Calculations with PBE in VASP 6.6.1, carried out for one candidate at a time, are used to find which of 10 crystals of space group R32 that contain selenium has a lattice parameter a of 6.02 Å within 0.03 Å. For each candidate, the mean atomic mass is available in advance:

| candidate | mean atomic mass (u) |
|---|---|
| Ni3Se2 | 66.80 |
| AlInSe3 | 75.74 |
| AlGaSe3 | 66.72 |
| Pt6TeSe5 | 141.08 |
| In4Se3S3 | 79.24 |
| Fe6TeSe5 | 71.46 |
| Sc2PbB2Se7 | 72.63 |
| Sc4Se3O3 | 46.47 |
| Zn6TeSe5 | 76.23 |
| Mn6TeSe5 | 71.01 |

Among crystals of space group R32 that contain selenium, a higher mean atomic mass has in earlier results mostly gone together with a larger lattice parameter a, and the selection follows this relation. The first candidate is Zn6TeSe5, with a lattice parameter a of 6.73 Å. A result above the target calls for a crystal with a lower mean atomic mass. The next candidate, Sc4Se3O3 (46.47 u), gives 5.97 Å. This is too low, so a crystal with a higher mean atomic mass is taken next: Ni3Se2, whose mean atomic mass is 66.80 u. It gives 6.04 Å. This crystal thus meets the target of 6.02 Å within the tolerance and ends the search after three runs.